Which of 13 crystals of the CdI2 type has a lattice parameter a of 3.6434 Å, to within 0.0400 Å? To answer this, the lattice parameter a is calculated for individual candidates in turn, using rVV10 in the unnamed plane-wave code. Known values of the mean atomic mass for the candidates are as follows.

| candidate | mean atomic mass (u) |
|---|---|
| ReTe2 | 147 |
| SnSe2 | 92 |
| Al2Ni | 38 |
| VCl2 | 41 |
| WTe2 | 146 |
| PdSe2 | 88 |
| TiCl2 | 40 |
| TaSe2 | 113 |
| SiSe2 | 62 |
| NiSe2 | 72 |
| NiO2 | 30 |
| SnCl2 | 63 |
| PtSe2 | 118 |

For crystals of the CdI2 type, earlier results indicate that the lattice parameter a is mostly larger where the mean atomic mass is higher. This trend is used to select the next candidate.

The first candidate is PdSe2, whose lattice parameter a comes out as 3.8322 Å. Since the result exceeds the target, the next candidate should have a lower mean atomic mass. This is NiSe2 (72 u), which gives 3.6274 Å. This crystal matches the target of 3.6434 Å within the tolerance. The search ends after two runs.